Which of these 12 crystals that contain selenium comes to a band gap of 0.366 eV within 0.030 eV? Candidates are taken one at a time, with PW91 calculations in Quantum ESPRESSO 7.5.

The table below gives the mean nearest-neighbour distance of every candidate, taken from earlier calculations.

| candidate | structure | mean nearest-neighbour distance (Å) |
|---|---|---|
| Pb2SeS | Pmm2 | 2.971 |
| Pb2SeS | R-3m | 3.031 |
| Cd2TeSe | P-4m2 | 2.745 |
| CdSe | wurtzite | 2.675 |
| YSe | rock salt | 2.883 |
| PbSe | rock salt | 3.102 |
| Cd2Pb2SeS3 | P3m1 | 2.689 |
| Cd2SeS | P3m1 | 2.598 |
| ZnSe | zinc blende | 2.477 |
| CdSe | zinc blende | 2.677 |
| NbCu3Se4 | P-43m | 2.462 |
| VCu3Se4 | P-43m | 2.383 |

Among crystals that contain selenium, a larger mean nearest-neighbour distance has mostly gone with a smaller band gap in earlier results. The search uses this as a guide. First up is Cd2SeS, which gives 0.618 eV. That is too high, so a crystal with a larger mean nearest-neighbour distance is next: Cd2TeSe, whose mean nearest-neighbour distance is 2.745 Å. It gives 0.346 eV. This crystal is the one sought, and the search ends.